**Search for a target minimum optical phonon frequency among crystals of space group Pmm2**

This entry documents a search among 8 crystals of space group Pmm2 for a minimum optical phonon frequency of 39.00 cm⁻¹ (tolerance 1.00 cm⁻¹), evaluating candidates individually with MACE-MPA-0 in MACE.

The table below lists, for each candidate, the bulk modulus obtained in earlier calculations.

```
candidate,bulk modulus (GPa)
MnFeCo2Ni4,181.9
Rh5Re3,317.8
KNb2BiO6,114.5
Ir5Re3,393.6
SrCaSn2O6,129.9
KLiTa2O6,139.0
Co5Re3,258.5
SrHgPCl,22.3
```

Among crystals of space group Pmm2, a higher bulk modulus has mostly gone with a higher minimum optical phonon frequency in earlier results, and the search uses this as a guide.

The first calculation, for KLiTa2O6, yields 71.66 cm⁻¹. As the result exceeds the target, the next candidate should have a lower bulk modulus. SrHgPCl, with 22.3 GPa, yields 38.48 cm⁻¹. The search is complete: SrHgPCl reaches 38.48 cm⁻¹, within the tolerance.